## Target in-plane stress of Zn3CdO4 (P3m1) and the biaxial strain in the (0001) plane that yields it

Calculations with PBEsol in VASP determine at which biaxial strain in the (0001) plane the in-plane stress of Zn3CdO4 (P3m1) comes to 2.33 GPa within 0.30 GPa. The available settings are limited to -1.5, -0.75, +0.75 and +1.5 %.

The search begins at -1.5 %, which gives -2.72 GPa.

So far the result is too low. From physics, more stretching needs more tensile stress. This points to +0.75 %, and the run gives 1.29 GPa.

A straight line through the last two runs reaches the target at about +1.33 %. The nearest available setting is +1.5 %, which gives 2.52 GPa.

This satisfies the tolerance, and the search concludes.